The question addressed here is at which strain along [11-20] under uniaxial stress the density of SiC (P6_3mc) comes to 3.102 g/cm³ within 0.007 g/cm³. Calculations with PBE in VASP provide the answer. Calculations are available only at the settings -3, -1.5, 0, +1.5 and +3 %.

The first run, at 0 %, gives 3.172 g/cm³. The value obtained so far is too high. Since stretching a crystal usually lowers its density, the next run uses +3 %, which gives 3.106 g/cm³. The target of 3.102 g/cm³ is thereby met within the tolerance, and the search ends after two runs.